### Finding the share of Mg replaced by Zn that gives MgSe (rock salt) a target lattice parameter a

At which share of Mg replaced by Zn does the lattice parameter a of MgSe (rock salt) reach 5.5071 Å, within 0.0060 Å? Calculations with PET-OMat-S in UPET 0.3.1 answer this. Calculations are available only at the following settings: 0, 25, 50, 75 and 100 %.

A first calculation at 100 % yields 5.3808 Å. The opening run took the outermost setting and fell short of the target. This leaves a single direction open. Moving to 75 % gives 5.4107 Å. Continuing in the same direction, the run at 25 % yields 5.4804 Å. A straight line through the last two runs reaches the target at about 6 %. The nearest available setting is 0 %, which gives 5.5072 Å. That falls within the tolerance, which ends the search. It took four runs in total.